I want the shear strain between [001] and [110] at which the mean nearest-neighbour distance of Zr2Fe (I4/mcm) reaches 2.688 Å, within 0.002 Å. I calculate it with PET-OMat-S in UPET. Runs are possible at 0, +1.12, +2.25 and +3.38 % only.

At 0 % the result is 2.711 Å. I started at one end of the available settings and the value was too high. Every remaining setting lies on one side. With +2.25 % the value is 2.693 Å. A straight line through the last two runs reaches the target at about +2.9 %. The nearest setting available is +3.38 %, which gives 2.685 Å. There is no setting to report. The target sits between the results for the adjacent settings +2.25 % and +3.38 %, and neither is close enough. Of the two, +3.38 % is closer (2.685 Å). On a straight line between them, 2.688 Å corresponds to about +3.0 %.